**The biaxial strain in the (0001) plane required for a given minimum direct gap of Sc2GaInSe6 (R3)**

This entry determines the biaxial strain in the (0001) plane at which Sc2GaInSe6 (R3) attains a minimum direct gap of 1.184 eV, within a tolerance of 0.010 eV. The calculations use r2SCAN and were run in VASP 6.6.1. Calculations can be performed only at the following settings: 0, +1, +2 and +3 %.

A first calculation at 0 % yields 1.323 eV. The search began at a setting at the edge of the range, where the value proved too high. This leaves settings on a single side, of which +2 % comes next. Its result is 1.182 eV. This value lies within the tolerance, so no further runs are needed. If one interpolates between the runs, the setting for exactly 1.184 eV is about +1.97 %.